# Strain along [1-100] under uniaxial stress and the uniaxial stress of Cs4MnAs2Cl12 (R-3m)

The runs below seek the strain along [1-100] under uniaxial stress at which Cs4MnAs2Cl12 (R-3m) has a uniaxial stress of 0.17 GPa, within 0.04 GPa. All of them were carried out with PET-OMat-S+D3(BJ) in UPET. Because runs are possible only at -1.5, -0.75, +0.75 and +1.5 %, any setting outside this list lies beyond what the data set can address.

Starting at +1.5 %, the value obtained is 0.37 GPa. The result up to here was too high. Given that more stretching needs more tensile stress, the appropriate next setting was −0.75 %, and it gave −0.20 GPa. A linear estimate from the last two runs places the target near +0.71 %, so the next run is made at the nearest available setting, +0.75 %. It yields 0.19 GPa. With this the search was complete, since the result is within the tolerance.